I looked for the strain along [010] under uniaxial stress at which the volume per atom of K3TaNb2O9 (Cmmm) reaches 12.738 Å³, within 0.006 Å³, by calculating it with PBEsol in VASP 6.6.1. Only -1, -0.5, 0, +0.5 and +1 % can be used as settings.

Starting at -1 %, I obtain 12.621 Å³.

At this point the result was too low. It is known that stretching a crystal usually gives it more volume, so the next run used 0 % and gave 12.680 Å³.

A linear estimate from the last two points gives about +0.98 %, so I chose the nearest available setting, +1 %. This yields 12.741 Å³.

This is within the tolerance of the target, so I stopped the search here.